## Tuning the density of K2SrH2Br2 (P4/mmm) by pressure

Goal: find the pressure at which K2SrH2Br2 (P4/mmm) has a density of 3.338 g/cm³, within 0.040 g/cm³. We use PET-OMat-S+D3(BJ) calculations in UPET 0.3.1. The data set covers 0, 2, 4 and 8 GPa and no other settings.

The first run, at 0 GPa, gives 2.488 g/cm³.

The last value was too low. It is known that pressure raises the density. The next run therefore uses 2 GPa, and the result is 2.810 g/cm³.

By a straight line through the last two points, the target lies at about 5.3 GPa. Nearest setting: 4 GPa. Result: 3.022 g/cm³.

The last two runs give a linear estimate of about 7.0 GPa. The next run is at 8 GPa, the nearest available setting. It gives 3.344 g/cm³.

The result is within the tolerance, so no further run is needed.

The following table gives every run in order.

| pressure (GPa) | density (g/cm³) |
|---|---|
| 0 | 2.488 |
| 2 | 2.810 |
| 4 | 3.022 |
| 8 | 3.344 |